This entry records a search for the uniaxial strain along z that brings the shortest interatomic distance of Ga2O3 (corundum) to 1.960 Å, with a tolerance of 0.001 Å. Each run uses PBE in the unnamed code. The settings open to calculation are limited to 0, +0.75, +1.5, +2.25 and +3 %.

The first run, at +2.25 %, gives 1.964 Å. At this stage the result is too high. It is known that stretching a crystal usually moves its atoms apart, so the search moved to +1.5 %, which gave 1.960 Å. This lies within the tolerance, so the search ends here.